Finding a target longitudinal speed of sound among crystals of two elements

Which of 13 crystals of two elements has a longitudinal speed of sound of 7.566 km/s, within 0.300 km/s? The longitudinal speed of sound is calculated for one candidate at a time, with r2SCAN in VASP.

We already have the mean atomic mass for all candidates:

```json
[
  {"candidate": "RuSb2 (Pnnm)", "mean atomic mass (u)": 114.86},
  {"candidate": "NbP (NiAs type)", "mean atomic mass (u)": 61.94},
  {"candidate": "TiSi2 (Fddd)", "mean atomic mass (u)": 34.68},
  {"candidate": "SiC (zinc blende)", "mean atomic mass (u)": 20.05},
  {"candidate": "Si7C (P-43m)", "mean atomic mass (u)": 26.08},
  {"candidate": "AuPt (P4/mmm)", "mean atomic mass (u)": 196.03},
  {"candidate": "AgPt (P4/mmm)", "mean atomic mass (u)": 151.48},
  {"candidate": "OsRe7 (P-6m2)", "mean atomic mass (u)": 186.71},
  {"candidate": "YP (rock salt)", "mean atomic mass (u)": 59.94},
  {"candidate": "TiPd3 (Cu3Au type)", "mean atomic mass (u)": 91.78},
  {"candidate": "MnFe (P4/mmm)", "mean atomic mass (u)": 55.39},
  {"candidate": "Al2Ru (Fddd)", "mean atomic mass (u)": 51.68},
  {"candidate": "TiB2 (P6/mmm)", "mean atomic mass (u)": 23.16}
]
```

A rule from earlier results applies to crystals of two elements. Those with a higher mean atomic mass mostly have a lower longitudinal speed of sound. So the mean atomic mass guides the choice. We start with YP. The result is 6.330 km/s. Too low. We move to a lower mean atomic mass and pick TiSi2 (34.68 u). The result is 8.702 km/s. Linear estimate: mean atomic mass near 46.78 u. Of the remaining crystals, Al2Ru is closest (51.68 u). The calculation gives 7.380 km/s. It meets the tolerance. This crystal is the answer, found after three runs.